Which biaxial strain in the (001) plane brings the mean nearest-neighbour distance of YSc3Al2N6 (C2) to 2.132 Å, within 0.001 Å? PBE calculations in VASP 6.6.1 give the answer. The only available settings are -2, -1, 0, +1 and +2 %.

First run at 0 %: 2.140 Å. Stretching a crystal usually moves its atoms apart. With the current value too high, the next setting is −2 %, which yields 2.124 Å. Drawing a straight line through the last two results puts the target near −1.0 %. The closest available setting is −1 %, which gives 2.132 Å. That is close enough to the target of 2.132 Å, and the search stops after three runs.